We searched for the strain along [0001] under uniaxial stress that gave ScInN2 (P-3m1) a band gap of 0.66 eV, within 0.01 eV. The calculations used PBE in VASP. The available settings were -2.4, -1.2, 0, +1.2 and +2.4 %. No others could be used.

We started at 0 %. The result was 0.71 eV. That was too high. One run did not show which way to go, so we tried +2.4 %. It gave 0.60 eV.

We drew a straight line through the last two results. It hit the target near +1.1 %. We ran the closest setting, +1.2 %, and got 0.66 eV. The result was close enough to the target of 0.66 eV. The search ended after three runs.